Our target is an ionisation energy of 5.465 eV, within 0.060 eV, among 9 films with (100) faces. The ionisation energy is calculated one crystal at a time with PBEsol in Quantum ESPRESSO. Earlier calculations give us the band gap of every candidate, listed below.

```
candidate,crystal structure,film,band gap (eV)
Ca2SnO4(100),Pbam,8.6 Å,1.758
LaTeF(100),P4/nmm,4.3 Å,2.047
LiSiNO(100),Pca2_1,7.8 Å,3.553
BaSrTiO4(100),I4mm,5.9 Å,1.778
PbClF(100),P4/nmm,8.1 Å,3.804
PdSeS(100),Pca2_1,5.8 Å,0.723
Be2Cd3TeS4(100),I-4m2,3.9 Å,1.287
GaAl3N4(100),Pmn2_1,4.7 Å,1.847
SnPb4Se5(100),I4/mmm,8.6 Å,0.733
```

Earlier results give a guide for films with (100) faces: when the band gap is larger, the ionisation energy is mostly higher as well.

We begin with SnPb4Se5(100), which gives 4.482 eV. Too low, so we move to a larger band gap and try BaSrTiO4(100) (1.778 eV), which gives 3.641 eV. This goes against the rule of thumb: BaSrTiO4(100) takes us further from the target. The band gap is only part of the story, so we keep looking. Since the result is below the target, we pick PbClF(100), with a larger band gap of 3.804 eV. Result: 6.728 eV. Above the target, so we choose LaTeF(100), whose band gap of 2.047 eV is smaller, and obtain 5.447 eV. So this is the crystal we wanted, and the search ends here.